# Finding the pressure that gives ZnNiSn2 (P-3m1) a chosen lattice parameter c

This section records a search for the pressure at which the lattice parameter c of ZnNiSn2 (P-3m1) equals 4.94 Å to within 0.01 Å. All runs used PET-OMat-S in UPET. I can only run the calculation at the following settings: 0, 2.5, 5 and 7.5 GPa.

I started at 0 GPa, which gives 5.03 Å. The current value is too high. From physics, pressure usually shortens the lattice parameters. The next setting is therefore 5 GPa, and there the value is 4.94 Å. I accepted this value, since it lies within the tolerance, and made no further runs.